### The lattice parameter a of AlN (P4_2/mnm) as a function of share of Al replaced by Sc: locating the target

For AlN (P4_2/mnm), we are looking for the share of Al replaced by Sc that gives a lattice parameter a of 5.446 Å within 0.020 Å. Each run is a PBEsol calculation in the unnamed code. The available settings are 0, 25, 50, 75 and 100 %, and nothing in between can be run.

At 100 %, the starting point, the result is 5.675 Å.

A value that is too high from the very end of the range narrows things down to one side. Our next run therefore used 50 %, and it returned 5.580 Å.

Since the last step was in the right direction but too short, we pushed on to 25 %, which gives 5.434 Å.

That is within the tolerance, so the search ends here after three runs.

The table below lists every run described above, in the order in which it was done.

| share replaced (%) | a (Å) |
|---|---|
| 100 | 5.675 |
| 50 | 5.580 |
| 25 | 5.434 |